The aim is to find the biaxial strain in the (100) plane at which NaSbBr2Cl2 (Pm) has a density of 3.53 g/cm³ to within 0.01 g/cm³. Each run is a PBE+D3(BJ) calculation in VASP 6.6.1. The accessible settings are limited to 0, +1, +2 and +3 %.

The first run, at +3 %, gives 3.43 g/cm³. Because stretching a crystal usually lowers its density, a value that is too low points to +2 % as the next setting. That run gives 3.46 g/cm³. By a linear estimate, the target lies at about -0.3 %. The next run uses 0 %, the nearest available, and gives 3.53 g/cm³. This meets the target within the tolerance, which ends the search.